Solution: choosing the biaxial strain in its plane that gives HfTeSe (single layer) its wanted minimum direct gap

Using RPBE in SIESTA, runs at several settings of biaxial strain in its plane are made until the minimum direct gap of HfTeSe (single layer) lies within 0.009 eV of 1.030 eV. At settings other than 0, +1.2, +2.4 and +4.8 %, no runs are possible.

Run one is made at 0 % and gives 0.855 eV.

Result of the first run: too low, at an extreme setting. That leaves the settings on one side only. Next: +2.4 %, which gives 0.949 eV.

By a linear estimate from the last two runs, the target lies near +4.5 %. The closest setting available, +4.8 %, gives 1.036 eV.

Here the result meets the target of 1.030 eV within the tolerance, and the search is finished.